## Finding the share of S replaced by As that gives Zn2CdS3 (P3m1) a set lattice parameter c

Which share of S replaced by As gives Zn2CdS3 (P3m1) a lattice parameter c of 9.81 Å, within 0.01 Å? Runs with SevenNet-0 in SevenNet 0.13.0 settle it. Calculations are limited to the settings 0, 3.7, 8.33 and 16.67 %.

Starting point: 0 %, giving 9.79 Å. Since the first run, at an extreme setting, came out too low, the search can only move in one direction. 8.33 % is next and yields 9.85 Å. From a straight line through the last two points, the target lies at about 2.8 %. At 3.7 %, the nearest available setting, the run gives 9.81 Å. That meets the target 9.81 Å within the tolerance. Search complete after three runs.